The question addressed here is what pressure gives MgH2O2 (P-3m1) a band gap of 6.63 eV, allowing a deviation of 0.03 eV. It is answered by calculations with HSE06@PBE in GPAW. All calculations start from structures relaxed with r2SCAN+D3(BJ). Runs can be carried out at 0, 1.5, 3 and 6 GPa and at no other settings.

At 3 GPa, the initial calculation yields 6.78 eV. A second run at 6 GPa is needed to find the direction, since the value so far is too high. It returns 7.01 eV.

The last two runs, joined by a straight line, point to approximately 1.0 GPa. At 1.5 GPa, the closest available setting, the value is 6.65 eV. This agrees with the target of 6.63 eV within the tolerance, and the search ends after three runs.